At which thickness of a film with (10-10) faces does the mean nearest-neighbour distance of BP (wurtzite) reach 1.9184 Å, within 0.0020 Å? PET-OMAD-S calculations in UPET answer this. Calculations are available only at the following settings: 5.5, 8.3, 11 and 13.8 Å.

A first run is made at 11 Å. It gives 1.9093 Å. Since the value is too low and its trend unknown, a second run is made at 13.8 Å. It yields 1.9182 Å. This is within the tolerance, which ends the search after two runs.